Finding a target density among crystals of space group Amm2

Among 14 crystals of space group Amm2, we want one whose density is 4.54 g/cm³, within 0.40 g/cm³. The density is calculated for each candidate in turn, with r2SCAN in VASP 6.6.1.

Here is the known mean atomic mass for every candidate.

| candidate | mean atomic mass (u) |
|---|---|
| PtIrRuMo3 | 129.37 |
| KYHf2O6 | 58.10 |
| MgCd | 68.36 |
| GeP2H5CI3 | 44.36 |
| ScNbPb2O6 | 64.83 |
| ZnCdGe4O10 | 39.27 |
| W2Mo2Si5Ge3 | 76.49 |
| In2Cu3Ag | 88.02 |
| Al2Ga2SbP3 | 51.01 |
| InCuSn2O6 | 51.18 |
| KZr2AlO6 | 34.45 |
| La2Pd4As3P | 95.92 |
| VW2CN2 | 76.44 |
| Ag3Sn4 | 114.06 |

Among crystals of space group Amm2, those with a higher mean atomic mass mostly have a higher density as well, judging by earlier results. That shapes which candidate we try. First up is ScNbPb2O6, with a density of 7.69 g/cm³. Too high. Next is ZnCdGe4O10, whose mean atomic mass is lower at 39.27 u, and it gives 5.76 g/cm³. Since the value is too high, we try KZr2AlO6, which has a lower mean atomic mass of 34.45 u. Result: 3.18 g/cm³. Closing note on this search. The results so far, read together with the guiding rule, put the mean atomic mass of the wanted crystal between 34.45 u and 39.27 u. Among the candidates not yet tried, none has a mean atomic mass in that range. Nearest so far: 5.76 g/cm³, for ZnCdGe4O10.